# Finding the right strain along [0001] under uniaxial stress for a target volume per atom in Fe7O8 (R-3m)

Using PBEsol in GPAW 26.7.0, I looked for the strain along [0001] under uniaxial stress at which the volume per atom of Fe7O8 (R-3m) equals 9.81 Å³ to within 0.01 Å³. I could only run the calculations at -4.5, -3, -1.5 and 0 %, so the answer has to come from those settings.

My first run, at 0 %, gives 9.84 Å³. So far the value was too high. It is well established that stretching a crystal usually gives it more volume, so the next setting to try was −1.5 %, and it gave 9.81 Å³. That is close enough to the target of 9.81 Å³, so the search ends after two runs.